I wanted to find the biaxial strain in the (0001) plane at which TiNbAlC (P-6m2) has a density of 5.364 g/cm³ (tolerance 0.008 g/cm³), so I ran GPAW with PBEsol at several settings. Of all the settings, only -0.8, 0, +0.8 and +1.6 % are open to me for runs.

Starting at +0.8 %, I got a value of 5.310 g/cm³.

The value so far was too low. Since stretching a crystal usually lowers its density, I knew which side to go to, and the next run at 0 % gave 5.367 g/cm³.

That falls within the tolerance, so I did not need further runs. It took two runs in all.